To find which of 10 crystals that contain nickel had a density of states near the Fermi level of 0.40 states/eV per atom (tolerance 0.02 states/eV per atom), I calculated the density of states near the Fermi level candidate by candidate using SIESTA 5.4.2 with PBE. The table below lists the mean nearest-neighbour distance of each candidate, taken from earlier calculations.

```
candidate,structure,mean nearest-neighbour distance (Å)
MnFeNi3Pt3,P4mm,2.584
NiS,NiAs type,2.381
MnFeNi2,Pmmm,2.520
Zn2Al3Ni5,P4/mmm,2.492
NiRuSiGe,Pm,2.388
MnNiPdPt,Pmmm,2.682
TaNi3Si3Ge,Pm,2.388
CoNiIrSi6,I4mm,2.362
Ni2CuIr3,P3m1,2.582
CoNi2PtSi4,Pm,2.322
```

Among crystals that contain nickel, earlier results showed mean nearest-neighbour distance and density of states near the Fermi level mostly rising together: a larger mean nearest-neighbour distance usually meant a higher density of states near the Fermi level. This guided the choice.

The first candidate was MnFeNi3Pt3, and its density of states near the Fermi level came out as 0.69 states/eV per atom. Since the value was too high, I went for Zn2Al3Ni5, with a smaller mean nearest-neighbour distance of 2.492 Å. It came out at 0.52 states/eV per atom. The result was above the target, so the next candidate needed a smaller mean nearest-neighbour distance. I chose NiRuSiGe (2.388 Å), which gave 0.40 states/eV per atom. NiRuSiGe met the target with 0.40 states/eV per atom, after three runs.